Finding the share of La replaced by Y that gives LaN (rock salt) the wanted density

At which share of La replaced by Y does the density of LaN (rock salt) reach 6.5 g/cm³, within 0.1 g/cm³? To answer this, we ran PBEsol calculations in VASP. Keep in mind that results exist only at 0, 25, 50, 75 and 100 %.

The first run, at 75 %, gives 6.3 g/cm³.

That is too low, and one run doesn't show which way to go, so a second run follows at 50 %. It gives 6.5 g/cm³. That result is within the tolerance, which ends the search.